I wanted to find out which of 16 films with (110) faces that contain oxygen had an ionisation energy of 6.7 eV, within 0.2 eV. The candidates were calculated one at a time with PBEsol in GPAW 26.7.0. For each candidate, the mean nearest-neighbour distance was known from earlier calculations. The values were as follows.

```
candidate       crystal structure    film  mean nearest-neighbour distance (Å)
SiGeO4(110)                C222_1   5.0 Å                                1.672
GeO2(110)                  rutile   6.3 Å                                1.834
SiCO4(110)                 C222_1  13.3 Å                                1.398
Ba2CaMoO6(110)              Fm-3m   8.8 Å                                2.109
Sc2Si2O7(110)                C2/m   5.1 Å                                1.714
ZrHfO4(110)                I4_1/a   7.1 Å                                2.008
CdO(110)              zinc blende   9.0 Å                                2.132
SrO(110)                rock salt   9.1 Å                                2.450
Lu2Si2O7(110)                C2/m  10.6 Å                                1.737
HfSiO4(110)              I4_1/amd   7.0 Å                                1.730
MgV2O6(110)                  C2/m   6.5 Å                                1.711
LaSO(110)                    Cmce  13.4 Å                                2.229
SiO2(110)                  rutile   5.9 Å                                1.709
YAsO4(110)               I4_1/amd  10.0 Å                                1.804
Nb2O5(110)                   C2/m   7.3 Å                                1.818
CoSbO4(110)                  Imma   6.3 Å                                1.885
```

Earlier results for films with (110) faces that contain oxygen showed that those with a larger mean nearest-neighbour distance mostly had a lower ionisation energy, and this was used to guide the choice of candidates.

1. I started with Sc2Si2O7(110), which gave 7.0 eV.
2. Since the result was above the target, I moved to a larger mean nearest-neighbour distance and took Lu2Si2O7(110) (1.737 Å). This gave 6.6 eV.

Since this was close enough to 6.7 eV, this crystal was the one looked for and the search ended after two runs.